Setting share of Rb replaced by Ag so that RbCl (rock salt) has the wanted lattice parameter a

Target: a lattice parameter a of 5.4995 Å for RbCl (rock salt), with a tolerance of 0.0500 Å. The setting to vary is the share of Rb replaced by Ag, and the calculations use PBEsol in CP2K. We can only run the calculations at 0, 25, 50, 75 and 100 %.

Run one is at 25 %. It gives 6.3197 Å.

Since the value is too high and one run cannot tell the direction, we also run at 0 %. The result is 6.5803 Å.

Since the step went the wrong way, we run at 50 % on the opposite side and get 6.0448 Å.

The value moved toward the target without reaching it, so we continue to 75 % and get 5.7626 Å.

The linear estimate from the last two runs puts the target near 98 %. We run at 100 %, the closest setting available, and get 5.4834 Å.

That is within the tolerance, and the search ends after five runs.